## Setting the volume per atom of Ca3SbN (Pm-3m) by adjusting the strain along [001] under uniaxial stress

Aim: find the strain along [001] under uniaxial stress at which Ca3SbN (Pm-3m) has a volume per atom of 23.55 Å³, within 0.02 Å³, using MACE-MPA-0 in MACE. The only available settings are 0, +1.2, +2.4 and +3.6 %.

The search starts at 0 %, which gives 23.07 Å³. The current result is too low. This points to +2.4 %, because stretching a crystal usually gives it more volume, and the run at +2.4 % gives 23.38 Å³. A straight line through the two latest runs hits the target at about +3.7 %. At +3.6 %, the nearest available setting, the result is 23.54 Å³. This is within tolerance of the target, so the search ends.